Sought is a crystal among 11 crystals of space group Pmm2 whose effective electron mass is 0.48 mₑ (within 0.02 mₑ). Candidates are calculated one after the other with PBEsol, using VASP 6.6.1.

The band gap of each candidate, known from earlier calculations, is listed in the table below.

| candidate | band gap (eV) |
|---|---|
| SrHf2PbO6 | 3.42 |
| BaSr3Sn4O12 | 1.62 |
| Ga3As2P | 0.81 |
| CsSnIBrCl | 0.53 |
| Sc2NbPb4BiO12 | 0.79 |
| ZrTiGe2O6 | 1.48 |
| Ga4As3P | 0.73 |
| Mg3CdTeSeS2 | 1.38 |
| CsRbAu2Te2 | 0.92 |
| Zr3GeO8 | 2.08 |
| LiZr2AlO6 | 2.18 |

For crystals of space group Pmm2, earlier results indicate that the effective electron mass is mostly larger when the band gap is larger. This trend was applied when selecting candidates.

The first candidate is ZrTiGe2O6, for which 0.44 mₑ is obtained. The value lies below the target, and a candidate with a larger band gap is taken: BaSr3Sn4O12 (1.62 eV), which gives 0.33 mₑ. With BaSr3Sn4O12, the result moved away from the target instead of toward it. The band gap is evidently not all that counts, and further candidates are tried. Since the value is too low, a larger band gap is looked for. LiZr2AlO6 (2.18 eV) is chosen and gives 0.54 mₑ. The linear estimate from the last two results is a band gap of about 2.02 eV. The remaining candidate nearest to that is Zr3GeO8, at 2.08 eV, and it gave 0.49 mₑ. The target of 0.48 mₑ is met within the tolerance, so this crystal is the one that was looked for.